Target density of states near the Fermi level for Rh (fcc): scan of thickness of a film with (001) faces

Calculations with LDA in FLEUR determine the thickness of a film with (001) faces that brings the density of states near the Fermi level of Rh (fcc) to 1.44 states/eV per atom within 0.01 states/eV per atom. The structures used had been relaxed with r2SCAN. Calculations can be run at 5.7, 9.4, 13.2 and 17 Å and at no other settings.

First run at 5.7 Å gives 1.55 states/eV per atom.

13.2 Å is tried next, as the first run, made at the outermost setting, came out too high and left settings on one side only. Result: 1.44 states/eV per atom. That matches 1.44 states/eV per atom within tolerance, and the search stops here, after two runs.